We look for the share of Zn replaced by Hg that brings the density of ZnTe (zinc blende) to 7.401 g/cm³ (tolerance 0.100 g/cm³), calculating with PBEsol in VASP 6.6.1. Runs are restricted to 0, 25, 50, 75 and 100 %, and no other settings can be requested.

The search begins at 50 %, with a result of 6.958 g/cm³. Too low, but one run alone gives no direction. A second run at 75 % gives 7.445 g/cm³. That is close enough to the target of 7.401 g/cm³, and no further runs are needed.